Screening crystals of four elements for a wanted minimum direct gap

The question here is which of 11 crystals of four elements has a minimum direct gap of 2.65 eV, within 0.10 eV. We calculate the minimum direct gap for one candidate at a time with PBEsol in VASP 6.6.1. From previous calculations, we already know the formation energy of every candidate. They are listed below.

```
candidate    structure  formation energy (eV/atom)
BaMgFeH6         F-43m                       -0.32
Ga2Cu2TeS3          C2                       -0.49
Y2HfGeO7            Cm                       -3.15
MgZnCd2Te4          Pm                       -0.48
KNaH2O2             Pm                       -1.33
BaSrZr2O6         Pmm2                       -3.38
AlGaAsP           P3m1                       -0.43
MgSc2GeO6       P4/mmm                       -2.34
MgZnCdO3         P-3m1                       -1.73
Mg6TeSeS4           P3                       -1.27
Al2Ga2InAs5      I-4m2                       -0.32
```

In earlier results for crystals of four elements, the crystals with a smaller minimum direct gap were mostly the ones with a higher formation energy, so we use the formation energy to guide the search.

The first candidate is BaMgFeH6, and its minimum direct gap comes out as 1.37 eV. Too low, so the next candidate should have a lower formation energy. We take KNaH2O2 (-1.33 eV/atom) and get 2.84 eV. From the last two results, a straight line suggests a formation energy of about -1.20 eV/atom. Among the remaining crystals, Mg6TeSeS4 with -1.27 eV/atom is closest. It gives 2.61 eV. So this crystal matches within the tolerance, and the search stops here.